# K (bcc): adjusting the pressure to reach a set mean nearest-neighbour distance

Suppose we need K (bcc) with a mean nearest-neighbour distance of 4.2158 Å, within 0.0300 Å. Which pressure achieves this? Calculations with PBE+D3(BJ) in Quantum ESPRESSO will tell. Calculations are available only at the following settings: 0, 1, 2 and 3 GPa.

At 0 GPa, the first result is 4.4747 Å. So far the result is too high. We know that pressure usually brings the atoms closer together. Following that, the next run uses 2 GPa and yields 4.0671 Å. Next, a straight line through the two latest points suggests about 1.3 GPa. The nearest available choice, 1 GPa, yields 4.2200 Å. Since this result is within the tolerance of the target, no further run is needed.